**Screening crystals that contain arsenic for their minimum direct gap**

Among 11 crystals that contain arsenic, which one has a minimum direct gap of 0.81 eV to within 0.05 eV? We calculate the minimum direct gap with PW91 in GPAW, taking one candidate at a time. The geometries entering these calculations come from an earlier relaxation with PBE.

The table below gives the mean atomic mass of each candidate, which is known beforehand.

| candidate | mean atomic mass (u) |
|---|---|
| Al4AsP3 (Cm) | 34.5 |
| Al3As2PO12 (C2) | 25.2 |
| Li3SbAs2O6 (C2/m) | 32.4 |
| Al3Ga2As2P3 (Imm2) | 46.3 |
| Li2Pt4BiAsO8 (P4mm) | 75.4 |
| AlAs (zinc blende) | 51.0 |
| Li3AsTe4 (I-42m) | 75.8 |
| AlIn2AsP2 (P3m1) | 65.6 |
| Ga2AsP (Pmc2_1) | 61.3 |
| Ga6AsP5 (P3m1) | 54.0 |
| Al3BiAs2O12 (C2) | 35.1 |

The search is guided by a trend seen in earlier results for crystals that contain arsenic, namely that those with a higher mean atomic mass mostly have a smaller minimum direct gap. The search opens with Al3Ga2As2P3, which gives 1.64 eV. To bring the value down, the next candidate is Ga2AsP, with a higher mean atomic mass, namely 61.3 u. Its result is 0.83 eV. With this value inside the tolerance, the search is complete after two runs, and this crystal is the one sought.